The question is which of 13 crystals that contain zinc has an effective hole mass of 0.168 mₑ, within 0.040 mₑ. It is answered by calculating the effective hole mass of the candidates one by one, with PBE in GPAW.

From earlier calculations, the minimum direct gap is already available for every candidate. These values are shown below.

\begin{tabular}{lr}
\hline
candidate & minimum direct gap (eV) \\
\hline
MgZnSe2 (R3m) & 1.56 \\
ZnSiS3 (R3c) & 0.44 \\
HfZn2GeO6 (R3) & 2.84 \\
Zn2Cd3TeSe4 (Cm) & 0.58 \\
CaZn3O4 (Amm2) & 1.24 \\
Zn2CdS3 (P3m1) & 1.40 \\
ZnSiP2 (I-42d) & 1.36 \\
Zn3CdSe2S2 (Cmm2) & 1.18 \\
Zn3CdTe4 (P3m1) & 0.80 \\
Mg2Zn2TeSe3 (Fmm2) & 1.55 \\
ZnHgS2 (P6\_3mc) & 0.42 \\
ZnPdO2 (Pmna) & 1.16 \\
Mg5ZnO6 (P2/m) & 3.58 \\
\hline
\end{tabular}

For crystals that contain zinc, the minimum direct gap and the effective hole mass have mostly risen together in earlier results: a larger minimum direct gap went with a larger effective hole mass. The next candidate is chosen on this basis. The calculation is first made for ZnSiS3, giving 0.659 mₑ. The value is too high. The next candidate is therefore ZnHgS2, whose minimum direct gap of 0.42 eV is smaller, and 0.182 mₑ is found for it. So the answer is ZnHgS2: its result of 0.182 mₑ meets the target.